Using Quantum ESPRESSO with PBEsol, we search for the biaxial strain in the (0001) plane at which ZnHgSeS (R3m) reaches a strain normal to the plane of -1.091 %, within 0.200 %. Calculations are available only at the following settings: -3, -1.5, +1.5 and +3 %.

At -1.5 %, the first calculation gives 1.132 %.

The value so far is too high. Since a crystal that is stretched in a plane usually gets thinner across it, the next setting should lie on the side this indicates, so we try +3 %. It gives -2.334 %.

A straight line through the last two runs reaches the target at about +1.4 %. The nearest available setting is +1.5 %, which gives -1.178 %.

This lies close enough to the target, and we stop here.